To find a crystal among 12 elemental crystals with a density of states near the Fermi level of 0.48 states/eV per atom (within 0.02 states/eV per atom), I calculated candidates one at a time using PBE+D3(BJ) in Quantum ESPRESSO 7.5.

Earlier calculations give the volume per atom of every candidate, listed below.

| candidate | volume per atom (Å³) |
|---|---|
| K (bcc) | 69.0 |
| Li (hcp) | 18.3 |
| P (Cmce) | 17.6 |
| Se (Pbam) | 22.0 |
| Sb (bcc) | 25.9 |
| Cu (hcp) | 11.3 |
| As (Cmce) | 21.8 |
| Sb (hcp) | 26.2 |
| Au (fcc) | 17.2 |
| Ag (hcp) | 17.0 |
| S (Cmmm) | 16.4 |
| Te (Pm-3m) | 31.2 |

Earlier results for elemental crystals show that those with a larger volume per atom mostly have a higher density of states near the Fermi level, which helps guide the choice. I began with K and got a density of states near the Fermi level of 0.73 states/eV per atom. To bring the value down, Te is next, as its volume per atom is smaller (31.2 Å³). The result is 0.56 states/eV per atom. From a linear estimate, the target should be near a volume per atom of 13.4 Å³. Among the remaining crystals, Cu (11.3 Å³) is closest and gives 0.32 states/eV per atom. The last two results, joined by a straight line, reach the target at a volume per atom of about 24.6 Å³. So next is Sb (bcc), with 25.9 Å³, giving 0.60 states/eV per atom. Based on a straight line through the previous two results, a volume per atom of about 19.6 Å³ should do it. That makes Li (18.3 Å³) the best choice left, and it gives 0.47 states/eV per atom. This crystal matches 0.48 states/eV per atom within tolerance, which ends the search.